Identification of a crystal with a target density among crystals that contain copper

Among 8 crystals that contain copper, the one with a density of 6.6 g/cm³, within 0.3 g/cm³, was sought. The density was calculated for one candidate at a time at the vdW-DF-cx level with SIESTA. The mean atomic mass of each candidate, which is already known, is listed in the following table.

\begin{tabular}{lr}
\hline
candidate & mean atomic mass (u) \\
\hline
AlCuS2 (I-42d) & 39 \\
HfCu2SnO4 (Cm) & 61 \\
Cu2SnSb (P-6m2) & 92 \\
CuC2S2N2 (P-1) & 26 \\
Ba2CuO2F (R-3m) & 65 \\
Cu6PdPt (Fm-3m) & 85 \\
CuW (P4/nmm) & 124 \\
CuAgPdSn (Pm) & 99 \\
\hline
\end{tabular}

Among crystals that contain copper, a higher mean atomic mass has been found in earlier results to go mostly with a higher density, and the selection was guided accordingly.

The first candidate was CuW, for which a density of 14.7 g/cm³ was obtained. The value being above the target, the next candidate was HfCu2SnO4, which has a lower mean atomic mass (61 u). It gave 7.5 g/cm³. This result is too high, so a crystal with a lower mean atomic mass was chosen next: AlCuS2, whose mean atomic mass is 39 u. It gave 3.4 g/cm³. The search was ended without a match after three runs. From the results obtained and the rule used to guide the search, the wanted crystal would be expected to have a mean atomic mass between 39 u and 61 u, but none of the untried candidates falls within this interval. The closest value was found for HfCu2SnO4, at 7.5 g/cm³.